In this exercise we ask at which biaxial strain in the (100) plane the minimum direct gap of Ga3In2As2P3 (Cm) reaches 0.532 eV, within 0.005 eV. We answer it with PBE calculations in Quantum ESPRESSO 7.5. Keep in mind that results can be obtained for -2.25, -1.5, -0.75 and 0 % only, so those are the settings we can check.

Run one is at 0 % and yields 0.456 eV. We began at one end of the range and got a value below the target. The search can only continue in one direction now. Trying -0.75 % gives 0.500 eV. The last two runs define a straight line that meets the target at around -1.30 %. At -1.5 %, the closest setting, we get 0.535 eV. That meets the target: at -1.5 %, the value is 0.535 eV, which is close enough to 0.532 eV. The search took three runs.